Choice of share of In replaced by Ga for a target lattice parameter a in In4SbAs2P (Pmm2)

This entry determines, by PBEsol calculations in VASP, the share of In replaced by Ga at which In4SbAs2P (Pmm2) attains a lattice parameter a of 4.13 Å within 0.01 Å. Only the settings 0, 25, 50, 75 and 100 % are open to calculation.

At 25 % the result is 4.26 Å. The value is above the target. A single run does not tell me the direction, so I try 75 % next and get 4.12 Å.

This result lies close enough to 4.13 Å, and the search ends after two runs. If I interpolate between the runs, exactly 4.13 Å falls at roughly 71.4 %.